The aim was to find, among 12 crystals that contain magnesium, a crystal with a band gap of 2.08 eV within 0.10 eV. Calculations used PBE in Quantum ESPRESSO 7.5, one candidate after another.

Earlier calculations give the volume per atom of every candidate. These values are listed below.

| candidate | structure | volume per atom (Å³) |
|---|---|---|
| LiMg2Tl | Heusler | 21.514 |
| MgIn2O4 | spinel | 13.232 |
| CaMgWMoO8 | I-4 | 12.392 |
| Mg2HgSn2S5 | I4/mmm | 21.746 |
| CaMgF4 | P4/mmm | 12.122 |
| MgScAu6 | P-6m2 | 18.084 |
| MgCd3Se2S2 | P3m1 | 27.238 |
| Mg2Pb3Se2S3 | R3m | 24.421 |
| MgTe | P6_422 | 30.424 |
| MgCuPBr | Pmm2 | 24.191 |
| Mg2SiSnN4 | I-4 | 12.487 |
| MgZnW2O8 | P2 | 11.360 |

We guided the choice by a trend seen in earlier results for crystals that contain magnesium. Those with a larger volume per atom mostly show a smaller band gap. For MgCd3Se2S2, the first candidate, the band gap is 0.97 eV. To raise the result, we chose MgCuPBr, whose volume per atom is smaller (24.191 Å³). This gives 0.00 eV. MgCuPBr does not follow the rule of thumb, since its result lies further from the target. The volume per atom is not the only factor. To raise the result, we chose MgScAu6, whose volume per atom is smaller (18.084 Å³). This gives 0.00 eV. The value is too low. The next candidate, MgZnW2O8, has a smaller volume per atom of 11.360 Å³ and gives 3.09 eV. A straight line through the last two results puts the target at a volume per atom of about 13.558 Å³. Of the remaining candidates, MgIn2O4 comes nearest (13.232 Å³). It gives 1.84 eV. A straight line through the last two results points to a volume per atom near 12.873 Å³. The nearest candidate left is Mg2SiSnN4 (12.487 Å³), and it gives 2.04 eV. This crystal meets the target of 2.08 eV, and the search ends.